For Ta3NbWMo3 (Cmm2), the volume per atom depends on the biaxial strain in the (001) plane. Runs with AM05 in VASP are used to find where it equals 16.476 Å³, within 0.010 Å³. The available runs are limited to -0.5, 0, +0.5 and +1 %.

The search starts at -0.5 %, where the value is 16.230 Å³.

The current value is too low. Since stretching a crystal usually gives it more volume, the setting should move accordingly. The next run uses +0.5 %. Its value is 16.390 Å³.

A linear estimate from the last two runs puts the target near +1.04 %. We run at +1 %, the closest available setting, and obtain 16.472 Å³.

This value is close enough to the target of 16.476 Å³. No further run is needed.